Which of 10 chlorine-doped crystals has a change in volume per atom of 0.985 %, within 0.200 %? Candidates were calculated one at a time with PBEsol in GPAW 26.7.0.

Values of the distance to the site's neighbours from earlier calculations are given below for all candidates.

| candidate | crystal structure | defect | mean distance to neighbours (Å) |
|---|---|---|---|
| AlInCdO4 | R3m | Cl-doped, cell of 28 atoms | 2.42 |
| CaCrF4 | I4/mcm | Cl-doped, cell of 24 atoms | 2.25 |
| ZnSe | Imm2 | Cl-doped, −0.75% biaxial strain in the (110) plane, cell of 32 atoms | 2.56 |
| ScAl2InO6 | P-3m1 | Cl-doped, cell of 40 atoms | 2.24 |
| CsRbIBr | P4/mmm | Cl-doped, cell of 32 atoms | 3.57 |
| Pb3SeS2 | P-3m1 | Cl-doped, cell of 24 atoms | 3.06 |
| ZrHf2C3 | P-3m1 | Cl-doped, cell of 24 atoms | 2.50 |
| PbSnS2 | Pmmm | Cl-doped, cell of 24 atoms | 3.04 |
| Ge3C2S2 | P3 | Cl-doped, cell of 28 atoms | 2.54 |
| Sr4Se3S | R-3m | Cl-doped, cell of 32 atoms | 3.11 |

The choice was guided by earlier results for chlorine-doped crystals, in which a larger distance to the site's neighbours mostly went with a smaller change in volume per atom.

Cl-doped Ge3C2S2 came first and gave a change in volume per atom of 1.937 %. Since the value exceeded the target, Cl-doped ZnSe, with its larger distance to the site's neighbours of 2.56 Å, was taken next, giving 1.073 %. The crystal sought had been found, after two runs.